At which pressure does GeSn2C (P-4m2) have a volume per atom of 21.40 Å³? A deviation of up to 0.07 Å³ is accepted. The search uses r2SCAN calculations run in GPAW. Calculations can be performed at 0, 1.5, 3 and 6 GPa and at no other setting.

At 0 GPa, the first run gives 21.77 Å³.

The current value is too high. It is known that pressure lowers the volume per atom. The next setting is chosen on that basis. The run uses 1.5 GPa. It gives 21.39 Å³.

This value is within the tolerance around the target of 21.40 Å³. The search is complete after two runs.

The exact target of 21.40 Å³ corresponds to about 1.46 GPa. This follows from interpolation between runs.